One by one, 12 crystals of space group R3m that contain nitrogen are calculated with PET-OMAD-S in UPET 0.3.1, with the goal of finding an elastic constant C11 of 379 GPa within 10 GPa.

For each candidate, the table below lists the formation energy obtained in earlier calculations.

```json
[
  {"candidate": "Hf3VC2N2", "formation energy (eV/atom)": -1.31},
  {"candidate": "Hf2Ti2CN3", "formation energy (eV/atom)": -1.71},
  {"candidate": "HgSnAsN", "formation energy (eV/atom)": 0.43},
  {"candidate": "Ga3In2N5", "formation energy (eV/atom)": -0.30},
  {"candidate": "Ga4In3N7", "formation energy (eV/atom)": -0.28},
  {"candidate": "Sc2Al2GaN5", "formation energy (eV/atom)": -1.32},
  {"candidate": "Ti3VC2N2", "formation energy (eV/atom)": -1.33},
  {"candidate": "Al4As2PN", "formation energy (eV/atom)": -0.44},
  {"candidate": "Ga2In5N7", "formation energy (eV/atom)": -0.12},
  {"candidate": "ZrTi4Nb3N8", "formation energy (eV/atom)": -1.66},
  {"candidate": "In2PN", "formation energy (eV/atom)": 0.06},
  {"candidate": "ScAlN2", "formation energy (eV/atom)": -1.50}
]
```

Earlier results for crystals of space group R3m that contain nitrogen show that those with a higher formation energy mostly have a lower elastic constant C11. This trend guides the choice among the candidates. The search starts with Hf2Ti2CN3, whose elastic constant C11 is found to be 462 GPa. As the value is too high, the next candidate should have a higher formation energy. For Hf3VC2N2, with -1.31 eV/atom, the calculation gives 456 GPa. This is too high, so a crystal with a higher formation energy is chosen next: Al4As2PN, with a formation energy of -0.44 eV/atom. It gives 117 GPa. After three runs, the search closes without finding the crystal it was looking for. Judging from the results and the guiding rule, that crystal should have a formation energy somewhere between -1.31 eV/atom and -0.44 eV/atom, yet no remaining candidate lies in this interval. The nearest value obtained was 456 GPa, for Hf3VC2N2.